This entry records a search for the pressure at which B2PN (Amm2) attains a minimum direct gap of 1.25 eV to within 0.01 eV, using r2SCAN+D3(BJ) in VASP 6.6.1. Calculations for this entry are available only at 0, 1, 2 and 3 GPa.

The search begins at 1 GPa, where the result is 1.38 eV.
This is too high, and since a single run does not show which way to go, a second one is made at 0 GPa, giving 1.44 eV.
Taking a straight line through the previous two runs, the target falls at about 3.2 GPa, and the closest setting that can be used, 3 GPa, produces 1.25 eV.
With this the result falls inside the tolerance, so no further runs are needed.

The runs described above are listed in the table below in the order in which they were made.

```
pressure (GPa)  minimum direct gap (eV)
1                                  1.38
0                                  1.44
3                                  1.25
```